For 9 crystals that contain gallium, the shear modulus is computed one by one with MACE-MPA-0 using MACE, until a value of 46.2 GPa within 1.0 GPa is found.

In the following table, the formation energy known from earlier calculations is shown for each candidate.

| candidate | structure | formation energy (eV/atom) |
|---|---|---|
| AlGaInSb3 | Cm | -0.1436 |
| ScGaO3 | R-3c | -2.7362 |
| MgScGa3CdO8 | R3m | -2.2941 |
| ScGaIn2O6 | P-6m2 | -2.2656 |
| AlGa5As2P4 | Cm | -0.4344 |
| Ga5SbAs4 | Cm | -0.2973 |
| ScNbAlGaSb2 | Cm | -0.2924 |
| Zn2AlGa2InO8 | Pm | -1.9907 |
| Sr3Ga2O6 | I4/mmm | -2.5469 |

In earlier results for crystals that contain gallium, the formation energy and the shear modulus mostly change in opposite directions: a higher formation energy is accompanied by a lower shear modulus. The choice of candidates follows this trend.

The first candidate is Ga5SbAs4, and its shear modulus comes out as 29.3 GPa. As the value lies below the target, Zn2AlGa2InO8 is selected, having a lower formation energy of -1.9907 eV/atom. It gives 59.1 GPa. The value exceeds the target. Next, AlGa5As2P4 is chosen for its higher formation energy (-0.4344 eV/atom), and 42.1 GPa is obtained. On the basis of the results obtained and the rule by which the search was guided, the wanted crystal is expected to have a formation energy between -1.9907 eV/atom and -0.4344 eV/atom. No untried candidate falls within this range, and the search is therefore closed without a match. The closest result, 42.1 GPa, was obtained for AlGa5As2P4.